# Finding the pressure that gives WC (WC type) a target basal-plane product of resistivity and mean free path

I want the pressure at which the basal-plane product of resistivity and mean free path of WC (WC type) reaches 23.065 ×10⁻¹⁶ Ω m², within 0.030 ×10⁻¹⁶ Ω m². I calculate it with PBEsol in GPAW 26.7.0. I have no settings other than 0, 2.5, 5 and 7.5 GPa to work with.

The first run, at 0 GPa, gives 23.620 ×10⁻¹⁶ Ω m².

I started at one end of the available settings and the value was too high. Every remaining setting lies on one side. With 5 GPa the value is 23.218 ×10⁻¹⁶ Ω m².

A linear estimate gives about 6.9 GPa. I take 7.5 GPa, the nearest setting, and get 23.063 ×10⁻¹⁶ Ω m².

This is within tolerance: 23.063 ×10⁻¹⁶ Ω m² at 7.5 GPa, after three runs.